Which of the point defects in crystals that contain molybdenum has the change in volume per atom I need

This page records a search among 14 point defects in crystals that contain molybdenum for a change in volume per atom of -0.99 % (tolerance 0.10 %). Calculations were done one by one with SevenNet-l3i5+D3(BJ) in SevenNet 0.13.0. The table below gives the distance to the site's neighbours of each candidate, taken from earlier calculations.

| candidate | crystal structure | defect | mean distance to neighbours (Å) |
|---|---|---|---|
| MoSe2 | P6_3/mmc | Te-doped, cell of 24 atoms | 2.69 |
| Mo4Te3Se5 | P3m1 | Bi-doped, cell of 36 atoms | 2.82 |
| WMoSe4 | P-3m1 | In-doped, cell of 36 atoms | 2.70 |
| Mo2TeSe3 | P-3m1 | Sb-doped, cell of 36 atoms | 2.74 |
| WMo3Se5S3 | P3m1 | 6.67% As | 2.54 |
| W3MoS8 | P-6m2 | V-doped, cell of 48 atoms | 2.35 |
| MoSeS | Cm | Cr-doped, cell of 24 atoms | 2.40 |
| MoTeSe | P-6m2 | Bi-doped, cell of 24 atoms | 2.98 |
| MoS2 | P6_3/mmc | P-doped, +0.75% biaxial strain in the (0001) plane, cell of 24 atoms | 2.41 |
| Mo4TeS7 | Pm | 12.5% Re | 2.48 |
| WMo3S8 | Imm2 | Cr-doped, cell of 24 atoms | 2.33 |
| WMoTeS3 | P3m1 | As-doped, cell of 24 atoms | 2.57 |
| WMoTe2S2 | P3m1 | 25% P | 2.44 |
| Mo2Te3Se | P3m1 | As-doped, cell of 24 atoms | 2.55 |

The choice follows a trend seen earlier among point defects in crystals that contain molybdenum, where a larger distance to the site's neighbours mostly goes with a larger change in volume per atom.

For As-doped WMoTeS3, the first one I calculated, the change in volume per atom is -0.81 %. To bring the value down I chose As-doped Mo2Te3Se, with a smaller distance to the site's neighbours (2.55 Å). It gives -0.69 %. As-doped Mo2Te3Se did not follow the rule of thumb and moved away from the target, so distance to the site's neighbours alone does not decide it. The search goes on. Since the result is above the target, I picked WMo3Se5S3 with 6.67% As, with a smaller distance to the site's neighbours of 2.54 Å. Its result is -0.21 %. The result for WMo3Se5S3 with 6.67% As moved away from the target, against the rule of thumb, so distance to the site's neighbours is not all that counts. I continued the search. To bring the value down I chose WMoTe2S2 with 25% P, with a smaller distance to the site's neighbours (2.44 Å). It gives -1.01 %. That is close enough to -0.99 %, so the search ends with this crystal.